We seek the pressure for which the minimum direct gap of CdS (zinc blende) equals 1.731 eV within 0.010 eV. The calculations are done with r2SCAN using GPAW 26.7.0. Only the settings 0, 2, 4 and 8 GPa were available for the runs.

Run one is at 4 GPa, with a result of 1.641 eV.

The target is higher than this. A second point at 8 GPa is taken to find the direction. It returns 1.736 eV. The result falls within the tolerance. In total, the search took two runs.